Among 14 crystals of space group R-3, a crystal with a minimum direct gap of 4.806 eV, within 0.200 eV, was sought. Candidates were calculated one after another using WC in Quantum ESPRESSO. All structures used here had been relaxed beforehand with r2SCAN. Values of mean atomic mass, available in advance for all candidates, are listed here.

```
candidate,mean atomic mass (u)
ZnGeO3,37
Mg3WO6,35
LiAsCl6,37
RbAlC2O6,23
CsAlC2O6,28
KAlC2O6,19
BiSbO3,76
Sr3WO6,54
Ca3WO6,40
LiAlC2O6,15
ScCu3Se3,68
Ba3WO6,69
ScSbO3,43
LiAsF6,24
```

In earlier results for crystals of space group R-3, a smaller minimum direct gap was mostly found where the mean atomic mass was higher. This trend guided the search.

1. Mg3WO6 was calculated first and gave 3.389 eV.
2. Being too low, the value called for a crystal with a lower mean atomic mass. LiAlC2O6, at 15 u, was chosen and gave 5.317 eV.
3. The last two results, joined by a straight line, suggested a mean atomic mass of about 20 u. The next run was therefore for KAlC2O6, at 19 u, and gave 5.017 eV.
4. A straight line through the last two results gave about 22 u for the mean atomic mass at the target. The candidate left closest to this was RbAlC2O6, at 23 u, and it gave 4.903 eV.

Its result lay close enough to the target of 4.806 eV, so this was the crystal that was looked for.